Search over share of Pd replaced by Ru for a target Poisson's ratio in Pd (fcc)

Sought here is the share of Pd replaced by Ru that gives Pd (fcc) a Poisson's ratio of 0.2873 within 0.0060. The values come from PET-OMAD-S in UPET. Runs are possible only at 0, 25, 50, 75 and 100 %.

The search begins at 75 %, with a result of 0.2568. That is too low, and one run does not show which way to go, so a second run follows at 100 %. It gives 0.2410. Drawing a straight line through the last two points puts the target near 27 %, so 25 % comes next and gives 0.3066. By a linear estimate, the target lies at about 47 %. Running at the nearest setting, 50 %, yields 0.2905. This falls within the tolerance, so the search for 0.2873 ends with four runs.